Which of 13 films that contain chlorine reaches an electron affinity of 2.7 eV, within 0.1 eV? Candidates are calculated one after another with PBEsol in Quantum ESPRESSO. The table lists the mean nearest-neighbour distance of every candidate, taken from earlier calculations.

| candidate | crystal structure | film | mean nearest-neighbour distance (Å) |
|---|---|---|---|
| Li2Ag2BrCl3(11-20) | R3m | 7.6 Å | 2.428 |
| K3Se2Cl3O7(010) | – | 8 Å, Se at the surface | 1.822 |
| Zn2NCl(010) | Pna2_1 | 7.3 Å | 1.954 |
| CsSrCl3(110) | Cmcm | 8.3 Å | 2.879 |
| SrCaPCl(110) | P4/mmm | 9.1 Å | 2.848 |
| BaCl2(111) | fluorite | 16.7 Å | 3.121 |
| AgCl(001) | rock salt | 5.4 Å | 2.662 |
| Sb2PClO(100) | P4/nmm | 7.8 Å | 2.394 |
| RbKCl2(11-20) | R-3m | 11.3 Å | 3.092 |
| CsCl(001) | rock salt | 3.5 Å | 3.445 |
| SrClF(11-20) | P6_3/mmc | 6.2 Å | 2.511 |
| LaCl3(0001) | P6_3/m | 6.5 Å | 2.774 |
| Rb2ICl(110) | P4/mmm | 5.8 Å | 3.342 |

Earlier results for films that contain chlorine show that those with a larger mean nearest-neighbour distance mostly have a smaller electron affinity. This guides the choice of the next candidate.

Candidate one, Rb2ICl(110), yields 1.6 eV. To raise the value, CsSrCl3(110) (mean nearest-neighbour distance 2.879 Å, so smaller) is tried: 2.1 eV. A straight-line estimate gives a mean nearest-neighbour distance of about 2.323 Å. Of the remaining candidates, Sb2PClO(100) at 2.394 Å is nearest. Result: 4.3 eV. Linear estimate: mean nearest-neighbour distance near 2.747 Å. The nearest remaining candidate, LaCl3(0001) at 2.774 Å, gives 3.0 eV. The last two results, joined by a straight line, point to a mean nearest-neighbour distance of about 2.862 Å. Next is SrCaPCl(110) (2.848 Å): 2.7 eV. That meets the target within the tolerance. This crystal is the one sought, and the search ends here.